## Selection from crystals that contain lithium by maximum zone-centre phonon frequency without LO shift

Among 11 crystals that contain lithium, one with a maximum zone-centre phonon frequency without LO shift of 315.02 cm⁻¹ to within 20.00 cm⁻¹ was sought. Candidates were calculated one at a time with PBE in CP2K 2026.2.

For each candidate, the known mean atomic mass is given in the following table.

```
candidate,structure,mean atomic mass (u)
Li2Zn,P6/mmm,26.42
LiAl,WC type,16.96
LiCdAg2,Heusler,83.77
Li2O,Pn-3m,9.96
LiZr2InNi,Cmmm,72.58
SrLi2Si2,I4/mmm,31.53
LiCuHBr,R3m,37.85
LiPb,CsCl type,107.07
Li2Ag,P6/mmm,40.58
LiAu,NiAs type,101.95
LiAg2Ge,Heusler,73.83
```

In earlier results for crystals that contain lithium, a higher mean atomic mass usually came with a lower maximum zone-centre phonon frequency without LO shift. Candidates were selected with this in mind. To begin, Li2Ag is taken, giving a maximum zone-centre phonon frequency without LO shift of 398.15 cm⁻¹. As the value is above the target, LiZr2InNi is chosen next for its higher mean atomic mass of 72.58 u, and it gives 473.62 cm⁻¹. The result for LiZr2InNi moved away from the target, contrary to the rule of thumb, so the mean atomic mass is evidently not all that counts. As the value is above the target, LiCdAg2 is chosen next for its higher mean atomic mass of 83.77 u, and it gives 287.82 cm⁻¹. A linear estimate from the last two results places the target near a mean atomic mass of 82.13 u, so LiAg2Ge, at 73.83 u the closest among those left, is calculated next. It yields 306.37 cm⁻¹. Because this result lies within the tolerance, this crystal is the one sought, identified after four runs.